## Finding the pressure that gives TiN (rock salt) a chosen density

To find where the density of TiN (rock salt) equals 5.59 g/cm³ within 0.01 g/cm³, we vary the pressure and calculate each setting with PET-OMAD-S in UPET. We compute this quantity only at 0, 3, 6 and 12 GPa.

The first run, at 0 GPa, gives 5.54 g/cm³. So far the value is too low. The known trend that pressure raises the density points toward 3 GPa, and the run there produces 5.59 g/cm³. With this value inside the tolerance around the target of 5.59 g/cm³, the search concludes.